**Biaxial strain in the (0001) plane needed for a given basal-plane Drude plasma energy in TiB2 (P6/mmm)**

For TiB2 (P6/mmm), the aim is to locate the biaxial strain in the (0001) plane at which the basal-plane Drude plasma energy equals 4.04 eV within 0.01 eV. The runs below were done with r2SCAN in the unnamed code. Calculations for this entry are available only at -4.5, -3, -1.5 and 0 %.

Starting at 0 %, the calculation gives 3.90 eV. The opening run sat at the end of the available range and fell short of the target. Only one direction is left to try, so -3 % follows, with a result of 4.10 eV. A linear estimate from the last two results puts the target near -2.1 %, so the next run is at -1.5 %, the closest setting available, and gives 4.03 eV. This result lies within the tolerance, and the search ends.